Finding a crystal with a set band gap among crystals that contain silicon

For 9 crystals that contain silicon, HSE06 calculations in the unnamed code determine the band gap one crystal at a time until one matches 1.38 eV within 0.10 eV. The crystal structures come from an earlier relaxation with r2SCAN. The following table gives the known mean atomic mass for all candidates.

| candidate | mean atomic mass (u) |
|---|---|
| Mg2SiGeO6 (C2/m) | 24.53 |
| CdAg2SiSe4 (I-42m) | 84.01 |
| CoNiPtSi3 (R3m) | 66.16 |
| ZnSiP2 (I-42d) | 38.85 |
| PdPt3Si4 (Cc) | 100.50 |
| Ta2NbWSi4 (Pmm2) | 93.87 |
| SiSn3Se7S (P1) | 80.76 |
| Ba2SiGeO6 (Fm-3m) | 47.14 |
| Ba2TiSiO6 (Fm-3m) | 44.66 |

The search draws on a trend from earlier results: crystals that contain silicon with a higher mean atomic mass mostly have a smaller band gap.

1. First, we calculate PdPt3Si4 and obtain 0.00 eV.
2. To raise the value, the next candidate is CdAg2SiSe4, with a lower mean atomic mass of 84.01 u. It gives 1.36 eV.

The result falls within the tolerance of the target, so this crystal is the one sought, found after two runs.